This section determines the biaxial strain in the (001) plane at which the maximum zone-centre phonon frequency without LO shift of B2AsN (P-4m2) reaches 823.1 cm⁻¹, within 0.7 cm⁻¹, using PBEsol calculations in the unnamed code. Calculations are available only at the settings 0, +0.5, +1 and +1.5 %.

The opening run is made at 0 % and gives 837.0 cm⁻¹. The value from the first run, made at the end of the available range, is too high. The search accordingly moves to the settings that remain on one side, beginning with +0.5 %, which gives 832.4 cm⁻¹. The last two runs, joined by a straight line, point to roughly +1.51 %. At +1.5 %, the closest setting that can be used, the result is 823.5 cm⁻¹. The target of 823.1 cm⁻¹ is thereby met within the tolerance, and the search ends after three runs.

The runs are summarized below in the sequence in which they were made.

| strain (%) | max. phonon at Γ, no LO shift (cm⁻¹) |
|---|---|
| 0 | 837.0 |
| 0.5 | 832.4 |
| 1.5 | 823.5 |